## Data on crystals that contain zirconium: selection by density

A crystal with a density of 7.112 g/cm³, to within 0.100 g/cm³, is to be found among 14 crystals that contain zirconium. Each candidate is calculated in turn with PET-OMat-S in UPET. The following table gives the known mean atomic mass of each candidate.

```
candidate          mean atomic mass (u)
ZrHf3O8 (Amm2)                    62.89
Zr7HfN8 (P2/m)                    58.07
Zr5CrN6 (Pmmm)                    49.35
ZrRu2Sn (Heusler)                103.02
Zr3Nb3SnSb (R3)                   99.11
ZrVSiGe (Pmm2)                    60.72
ZrTiVN3 (P3m1)                    38.68
ZrV2N3 (P-3m1)                    39.19
KScZr2O6 (P4/mmm)                 36.25
ZrVN2 (P4/mmm)                    42.55
ZrGa2 (Cmmm)                      76.89
ZrRu3C (Pm-3m)                    81.29
Zr3HfO8 (Amm2)                    48.35
ZrNbCN (P3m1)                     52.54
```

A trend known from earlier results for crystals that contain zirconium was used: a higher mean atomic mass mostly goes with a higher density.

First, KScZr2O6 is calculated, giving a density of 4.377 g/cm³. With the result too low, ZrGa2 is taken next, as its mean atomic mass of 76.89 u is higher. It gives 7.066 g/cm³. The target of 7.112 g/cm³ is matched within the tolerance by this crystal, and the search was closed after two runs.